Which of 11 crystals that contain aluminium has a band gap of 3.667 eV, to within 0.090 eV, is determined by calculating one candidate after another with PBE0@PBE in GPAW 26.7.0. Prior to these calculations, all structures had been relaxed with PBEsol.

The candidates are listed below together with their mean atomic masses, which are known in advance.

| candidate | mean atomic mass (u) |
|---|---|
| AlGaIn2S6 (R3) | 52 |
| Al5Ga2As7 (C2) | 57 |
| Al2GaInN4 (P-42m) | 37 |
| AlIn2N3 (P6_3mc) | 50 |
| AlAsO4 (P3_121) | 28 |
| AlP (wurtzite) | 29 |
| InAlN2 (I-42d) | 42 |
| AlGaIn2N4 (I-4) | 48 |
| BaAlGaH2O3 (P-62c) | 36 |
| Al2Ga3InN6 (Cm) | 38 |
| Y3AlGa2N6 (Cm) | 43 |

The choice of the next candidate was guided by earlier results for crystals that contain aluminium, according to which the band gap mostly falls as the mean atomic mass rises.

The first candidate is Y3AlGa2N6, for which a band gap of 3.459 eV is obtained. A crystal with a lower mean atomic mass is required because the result lies below the target. InAlN2, with a mean atomic mass of 42 u, is calculated next and gives 3.129 eV. The rule of thumb is not followed by InAlN2, whose result moved away from the target. Factors other than the mean atomic mass therefore play a role, and the search is continued. Since the value is too low, the search moves to a lower mean atomic mass. For Al2Ga3InN6, with 38 u, 3.676 eV is obtained. The search ends with Al2Ga3InN6, for which 3.676 eV is obtained, meeting the target of 3.667 eV.